Maximum zone-centre phonon frequency without LO shift as the selection criterion among crystals that contain niobium

Among 16 crystals that contain niobium, one with a maximum zone-centre phonon frequency without LO shift of 189.5 cm⁻¹, within 20.0 cm⁻¹, was sought. Candidates were calculated one after another with PET-OMAD-S in UPET.

The mean nearest-neighbour distance of each candidate was known from earlier calculations and is listed below.

| candidate | structure | mean nearest-neighbour distance (Å) |
|---|---|---|
| HfTi2NbSi4 | Pmmm | 2.6037 |
| HfNb7N8 | Pmmm | 2.1773 |
| Ta3Nb3Ge2 | R32 | 2.6304 |
| TaNbC2 | P-3m1 | 2.2513 |
| KNbO3 | R3m | 2.0717 |
| NbV3C4 | Pm-3m | 2.1105 |
| NbAu2 | P6/mmm | 2.6863 |
| Zr2Ti2NbN5 | Immm | 2.1690 |
| ZrNbN2 | P-6m2 | 2.2137 |
| HfNb3Si4 | Pmm2 | 2.6302 |
| NbAs | WC type | 2.6118 |
| HfNbC2 | I4_1/amd | 2.2513 |
| Ti2NbCN2 | Imm2 | 2.1138 |
| Ti5Nb | Pmm2 | 2.6783 |
| TaNbW2Se8 | Cmmm | 2.4923 |
| NbPt | R-3m | 2.8236 |

Among crystals that contain niobium, a larger mean nearest-neighbour distance had mostly gone with a lower maximum zone-centre phonon frequency without LO shift in earlier results. The search used this as a guide, within crystals that contain niobium only. Candidate 1, NbV3C4, gave a maximum zone-centre phonon frequency without LO shift of 740.0 cm⁻¹. Above target, so the search moved to a larger mean nearest-neighbour distance: NbPt (2.8236 Å) gave 171.5 cm⁻¹. The search ended with NbPt, which gave 171.5 cm⁻¹ and met the target.